The mean nearest-neighbour distance of GaCuO2 (P3m1) is to be brought to 1.900 Å, within 0.001 Å, by adjusting the pressure. Each setting is calculated with PBE using VASP 6.6.1. Calculations are available only at the following settings: 0, 2, 4 and 6 GPa.

Starting at 0 GPa, the result is 1.925 Å. As the result to date is too high, and because pressure usually brings the atoms closer together, the search moves to 2 GPa. This gives 1.917 Å. A straight line through the last two runs reaches the target at about 6.3 GPa. The nearest available setting is 6 GPa, which gives 1.901 Å. This is within the tolerance, and the search ends after three runs.